The target is a volume per atom of 17.469 Å³ for MoS2 (P6_3/mmc), within 0.020 Å³. The setting to vary is the strain along [1-100] under uniaxial stress. Each run uses vdW-DF-cx in SIESTA 5.4.2. The search is limited to the settings -3, -2, -1 and 0 %.

The search begins at 0 %. This gives 17.576 Å³.

The value so far is too high. We know that stretching a crystal usually gives it more volume. The next setting is therefore −1 %. It gives 17.472 Å³.

Target reached: at −1 %, the value is 17.472 Å³. The search needed two runs.